### Finding the share of Ga replaced by Sn that gives Al2Ga4AsP5 (Cm) a chosen lattice parameter c

Using SevenNet-0 in SevenNet, we look for the share of Ga replaced by Sn that brings the lattice parameter c of Al2Ga4AsP5 (Cm) to 9.349 Å, within 0.007 Å. Any answer must be taken from the settings that can actually be run, which are 0, 8.33, 12.5 and 25 %.

The first run, at 25 %, gives 9.480 Å. With the first run at the end of the available range and its result too high, the search can only move one way. Next is 12.5 %, which gives 9.398 Å. The linear estimate based on the last two results is about 5.0 %, so the next run is at 8.33 %, the nearest available setting. It gives 9.380 Å. A straight line through the last two runs reaches the target at about 1.1 %. The nearest available setting is 0 %, which gives 9.345 Å. The result lies within the tolerance, which ends the search after four runs.